Finding the right pressure for the lattice parameter a of W2SO9 (Cmmm)

The aim was a lattice parameter a of 7.285 Å for W2SO9 (Cmmm), within 0.005 Å, by adjusting the pressure. All runs were SevenNet-l3i5 calculations in SevenNet. We can run at 0, 1.5, 3 and 6 GPa, but not at anything in between or beyond those.

The first run, at 3 GPa, gave 7.264 Å. So far the value had come out too low. As pressure usually shortens the lattice parameters, the sensible next step was 1.5 GPa, and that run gave 7.288 Å. That falls within the tolerance, so no further runs were needed. Interpolating between the runs, exactly 7.285 Å would be reached at about 1.69 GPa.